**Which of the crystals that contain copper reaches the wanted formation energy**

Calculations with r2SCAN+SOC in the unnamed plane-wave code are used to find which of 10 crystals that contain copper has a formation energy of −0.2959 eV/atom. Candidates are taken one by one, and a deviation of up to 0.0100 eV/atom is accepted. Known values of the volume per atom, from earlier calculations, are listed for each candidate below.

```
candidate      structure  volume per atom (Å³)
Cu3Pd         Cu3Au type                  12.4
AlCu5              P-62m                  11.8
TlCuSe2            I-42d                  25.5
ZnCu2PbSe2S2        Fmm2                  22.2
AlCu5Hg2          I4/mmm                  14.0
Zn2AlCu5          I4/mmm                  12.3
BaAl3Cu             I4mm                  22.0
ZnCu           CsCl type                  12.4
InCuSe2            I-42d                  24.6
AlCu3         Cu3Au type                  12.1
```

For crystals that contain copper, earlier results show that the formation energy is mostly lower where the volume per atom is larger. This helps in choosing which candidate to try.

First comes ZnCu, with a formation energy of −0.1017 eV/atom. The value lies above the target, so the next candidate needs a larger volume per atom. BaAl3Cu, with 22.0 Å³, gives −0.2417 eV/atom. Too high. The search moves to a larger volume per atom and takes TlCuSe2 (25.5 Å³). Its result is −0.2960 eV/atom. That matches the target of −0.2959 eV/atom, so this is the crystal sought. The search stops here.